Search over biaxial strain in the (11-20) plane for NaS (P6_3/mmc): the effective electron mass should come to 0.468 mₑ within 0.007 mₑ. Calculations: PBE, GPAW 26.7.0. Geometry relaxation was done separately, with PBEsol. Only the settings -3, -1.5, 0, +1.5 and +3 % are open for runs.

Starting at 0 %, the result is 0.505 mₑ. This is too high, but one point gives no direction. Trying +1.5 %, which gives 0.473 mₑ. That lies close enough to the target of 0.468 mₑ, and the search stops here after two runs.